## Searching among crystals that contain nickel for a wanted formation energy

The task is to find, among 12 crystals that contain nickel, a crystal with a formation energy of −0.2167 eV/atom, give or take 0.0300 eV/atom. Calculations with PBE, carried out in SIESTA 5.4.2, are made for one candidate after another. Each candidate's mean atomic mass, known beforehand, appears in the table that follows.

| candidate | structure | mean atomic mass (u) |
|---|---|---|
| In3Ni3Sb2 | Pmm2 | 95.51 |
| Al3NiRu | I4mm | 48.14 |
| NiW3 | Fm-3m | 152.55 |
| Co2NiPd | Cmmm | 70.74 |
| Al2NiCu5 | Pn-3m | 53.80 |
| In2Ni6BiSb | Pmm2 | 91.25 |
| Fe2NiPt3 | P2/m | 125.94 |
| ZrNiH2 | Cmmm | 37.98 |
| NiRu2Mo2Si4 | P3m1 | 62.79 |
| NiPd2Mo2Si4 | P3m1 | 63.97 |
| AlInNiCu | I4/mmm | 66.01 |
| HfVNiSi2 | I-4m2 | 68.86 |

For crystals that contain nickel, earlier results suggest that the mean atomic mass and the formation energy tend to rise together: a higher mean atomic mass mostly comes with a higher formation energy. This guides the choice of candidates.

Our first calculation is for Al3NiRu, and it returns a formation energy of −0.6223 eV/atom. Since the value lies below the target, we turn to a crystal with a higher mean atomic mass, namely In2Ni6BiSb with 91.25 u, and obtain 0.1144 eV/atom. A linear estimate from the last two results places the target at a mean atomic mass of roughly 71.87 u. Among those left, Co2NiPd, with 70.74 u, is nearest, and its result is 0.0830 eV/atom. Being above the target, the result points toward a lower mean atomic mass, so we calculate Al2NiCu5 (53.80 u) and find −0.2108 eV/atom. This crystal is therefore the one the search was looking for.